# Finding a target mean nearest-neighbour distance among crystals that contain nickel

Which of 12 crystals that contain nickel has a mean nearest-neighbour distance of 2.5429 Å, within 0.0200 Å? The mean nearest-neighbour distance is calculated for one candidate at a time, with PBE in the unnamed plane-wave code.

For every candidate, the mean atomic mass is known in advance:

| candidate | structure | mean atomic mass (u) |
|---|---|---|
| NiCu3Sb3As5 | Pm | 82.4 |
| FeCo2Ni4 | R-3m | 58.4 |
| Ni4Si3Sn | R3 | 54.7 |
| Lu2Ni3Si5 | Ibam | 66.6 |
| Ni3RuSi8 | Pm-3m | 41.8 |
| NiBi | NiAs type | 133.8 |
| CoNi2B3 | Amm2 | 34.8 |
| Fe6Co6NiPt | P4mm | 67.3 |
| PrNi2Si2 | I4/mmm | 62.9 |
| CoNi2Si6 | I4/mmm | 38.3 |
| VNiCu | Imm2 | 57.7 |
| LiNi3C | Pm-3m | 39.0 |

Earlier results for crystals that contain nickel show a trend. Those with a higher mean atomic mass mostly have a larger mean nearest-neighbour distance. This guides the choice.

The first candidate is CoNi2Si6. Its mean nearest-neighbour distance comes out at 2.3242 Å. Too low. We move to a higher mean atomic mass and pick Lu2Ni3Si5 (66.6 u). The result is 2.3837 Å. Below target, so the search turns to a higher mean atomic mass. NiCu3Sb3As5 has 82.4 u and gives 2.4853 Å. The value is below the target. Next is NiBi, with a higher mean atomic mass of 133.8 u. It gives 2.6868 Å. The search ends here without a match. From the results so far and the rule behind the search, the wanted crystal should have a mean atomic mass between 82.4 u and 133.8 u. None of the untried candidates falls in that range. The closest result came from NiCu3Sb3As5, at 2.4853 Å.